The aim was to identify the pressure at which NaCl (rock salt) has a Poisson's ratio of 0.3024, within 0.0030. To this end, PBEsol calculations were carried out with Quantum ESPRESSO 7.5. No runs are possible at settings other than 0, 2, 4 and 6 GPa.

A value of 0.3147 resulted from the initial run at 6 GPa.
The first run sat at the edge of the available settings and exceeded the target. The search therefore moved inward to 4 GPa, where the result was 0.3005.
This result agrees with the target within the tolerance, so that no further runs were required.
Exactly 0.3024 would be reached at approximately 4.27 GPa, as estimated by interpolation between the runs.